The aim is to find, among 12 crystals of space group P-4m2, one whose minimum direct gap comes to 2.160 eV, within 0.090 eV. I ran PBE in ABINIT 10.8.3 for one candidate at a time. The table below lists the formation energy of each candidate, taken from earlier calculations.

| candidate | formation energy (eV/atom) |
|---|---|
| Zr3HfS8 | -1.334 |
| Rb3K3Cu2O2 | -0.380 |
| MgZnTe2 | -0.656 |
| Rb3K3Au2O2 | -0.701 |
| ScNbO4 | -2.918 |
| GaBP2 | -0.195 |
| ScInN2 | -0.754 |
| NbAlO4 | -2.593 |
| ZrTiO4 | -3.090 |
| Al4AsP3 | -0.594 |
| InAlN2 | -0.572 |
| ZrHfO4 | -3.404 |

The choice of candidates follows earlier results for crystals of space group P-4m2: there, those whose formation energy is higher mostly have a minimum direct gap that is smaller.

First I calculated ZrTiO4 and got 2.465 eV.

The result was above the target, so the next run was NbAlO4, with its higher formation energy of -2.593 eV/atom. It gave 2.200 eV.

With this result within the tolerance, the search is over after two runs, and this is the crystal I was after.